The aim of this search is to find which of 12 crystals of space group P6_3/mmc has a density of 0.88 g/cm³, within 0.20 g/cm³. The density is calculated with r2SCAN in the unnamed code for one candidate at a time.

The known values of the mean atomic mass for the candidates are collected in the following table.

```
candidate  mean atomic mass (u)
InSb                     118.29
PbO                      111.60
GaAs                      72.32
ZnS                       48.72
K                         39.10
CuI                       95.22
CdS                       72.23
MoTe2                    117.05
MgS                       28.18
Na2GaCd                   57.03
Te                       127.60
AlN                       20.49
```

The choice was guided by a trend seen in earlier results for crystals of space group P6_3/mmc, namely that a higher mean atomic mass mostly comes with a higher density.

The search begins with Te, for which the calculation gives 5.79 g/cm³.

As this is above the target, the next candidate is K, whose mean atomic mass of 39.10 u is lower. Its calculation yields 0.85 g/cm³.

The search is complete with K, which reaches 0.85 g/cm³ and so meets the target of 0.88 g/cm³ after two runs.